I go through 13 crystals that contain aluminium one by one, calculating the minimum direct gap with LDA in GPAW, until one is within 0.100 eV of 2.875 eV. The structures were relaxed beforehand with r2SCAN, not with the method used here. Known mean atomic mass of each candidate:

| candidate | mean atomic mass (u) |
|---|---|
| ScAl2Ga2InN6 (Cm) | 36 |
| ScAl2InS6 (Cm) | 41 |
| Al4Ga2As3P3 (Pm) | 47 |
| Al3SbAs2 (Cm) | 59 |
| Al3In2As4P (Cm) | 64 |
| AlGa3B2N6 (Cm) | 28 |
| Al2GaAsP2 (Imm2) | 43 |
| Sc2Al3InCd3O12 (Cm) | 39 |
| YAl3O6 (C2/m) | 27 |
| Al6Sb5As (Cm) | 70 |
| AlGaSbP (P3m1) | 62 |
| Al2InP3 (I-4m2) | 44 |
| AlGaIn3As3P2 (Cm) | 73 |

For crystals that contain aluminium, earlier results suggest that the minimum direct gap is mostly smaller where the mean atomic mass is higher. I pick candidates on that basis.

First candidate: Al2GaAsP2. Its minimum direct gap comes out as 1.513 eV.

Since the value is too low, I pick YAl3O6, whose mean atomic mass is lower at 27 u. Result: 4.560 eV.

A straight line through the last two results puts the target at a mean atomic mass of about 36 u. Of the candidates left, ScAl2Ga2InN6 is nearest (36 u), and it gives 2.169 eV.

Drawing a straight line through the last two points, I expect the target near a mean atomic mass of 33 u. I take AlGa3B2N6 (28 u) and get 2.921 eV.

This is the crystal I was looking for, and the search ends after four runs.